**Adjusting strain along [111] under uniaxial stress to bring SrS (rock salt) to a target volume per atom**

I want the strain along [111] under uniaxial stress at which SrS (rock salt) has a volume per atom of 27.855 Å³, to within 0.020 Å³. The runs are optB88-vdW calculations in CP2K 2026.2. I can only run the calculations at -1.2, 0, +1.2 and +2.4 %.

First run at 0 %: 27.713 Å³. Stretching a crystal usually gives it more volume. With the current value too low, that points me to +1.2 %, and the run there gives 27.864 Å³. Close enough to 27.855 Å³. I stop the search after two runs.